### Target electron affinity: a search over films with (110) faces

Target: an electron affinity of 2.821 eV, within 0.100 eV, among 10 films with (110) faces. Candidates are computed one by one using PBE0@PBE in GPAW. All crystal structures had been relaxed with PBEsol before these calculations. Earlier calculations give the band gap of each candidate:

| candidate | crystal structure | film | band gap (eV) |
|---|---|---|---|
| Mg2ZnGeO4(110) | – | 8 Å, Ge at the surface | 3.68 |
| K2SiF6(110) | Fm-3m | 11.5 Å | 9.76 |
| ZnSnP2(110) | I-42d | 6.0 Å | 1.31 |
| InAs(110) | – | 9 Å, As at the surface | 2.07 |
| Na2BrCl(110) | P4/mmm | 5.8 Å | 6.68 |
| SiS2(110) | I-42d | 11.4 Å | 4.27 |
| C(110) | diamond | 6.3 Å, H-capped | 3.66 |
| Y2Si2O7(110) | C2/m | 10.7 Å | 6.71 |
| Mg2CdO3(110) | I4/mmm | 4.4 Å | 3.52 |
| ZnTe(110) | zinc blende | 17.3 Å | 3.20 |

For films with (110) faces, earlier results mostly pair a larger band gap with a smaller electron affinity, and this guides the search.

1. We start with C(110), which gives 0.573 eV.
2. Since the value is too low, we pick InAs(110) with its smaller band gap (2.07 eV) and obtain 3.528 eV.
3. By a straight line through the last two results, the target lies at a band gap of about 2.45 eV. The closest remaining crystal, ZnTe(110) (3.20 eV), gives 2.813 eV.

The search ends with ZnTe(110): 2.813 eV, after three runs.